## Finding a crystal with a set maximum zone-centre phonon frequency without LO shift among crystals of two elements

This search covers 12 crystals of two elements. It looks for a maximum zone-centre phonon frequency without LO shift of 186.9 cm⁻¹, within 10.0 cm⁻¹. Each run is an optPBE-vdW calculation in VASP for a single candidate. The following table gives each candidate with its mean atomic mass, known beforehand.

\begin{tabular}{lr}
\hline
candidate & mean atomic mass (u) \\
\hline
PbS2 (Fd-3m) & 90 \\
AlS (P6\_3/mmc) & 30 \\
MnIn2 (P4/mmm) & 95 \\
TaW (Fd-3m) & 182 \\
GaAs (zinc blende) & 72 \\
Al3Ni2 (P-3m1) & 40 \\
Ge3C (P-4m2) & 57 \\
NbW (Fd-3m) & 138 \\
Al3Pd2 (P-3m1) & 59 \\
NiSi2 (fluorite) & 38 \\
BN (wurtzite) & 12 \\
FeNi (P4/mmm) & 57 \\
\hline
\end{tabular}

The choice of candidates relies on earlier results for crystals of two elements. There, the maximum zone-centre phonon frequency without LO shift mostly falls as the mean atomic mass rises. Those with a higher mean atomic mass mostly have a lower maximum zone-centre phonon frequency without LO shift. First, PbS2 is tried. Its maximum zone-centre phonon frequency without LO shift is 255.5 cm⁻¹. The value lies above the target. So the next candidate should have a higher mean atomic mass. MnIn2 is chosen, at 95 u. Its result is 226.3 cm⁻¹. Since the value is too high, NbW follows. Its mean atomic mass of 138 u is higher. The calculation gives 243.7 cm⁻¹. The step to NbW went the wrong way. The mean atomic mass is therefore not the only factor. Since the value is too high, TaW follows. Its mean atomic mass of 182 u is higher. The calculation gives 190.1 cm⁻¹. The tolerance is met. This crystal is the result of the search.